Sought: the pressure at which Nb6PbS16 (Amm2) has a lattice parameter a of 4.68 Å, within 0.01 Å. Calculations with PET-OMat-S in UPET 0.3.1. Only the settings 0, 1, 2 and 4 GPa are available for runs.

At 0 GPa the value is 4.74 Å. The value so far is too high. Since pressure usually shortens the lattice parameters, the next setting is 1 GPa, which gives 4.72 Å.

Still short of the target after a step the right way. At 2 GPa, further on, the result is 4.71 Å. By a straight line through the last two runs, the target lies at about 5.0 GPa. Run at 4 GPa, the nearest available: 4.67 Å. That matches 4.68 Å within tolerance, and the search stops here, after four runs.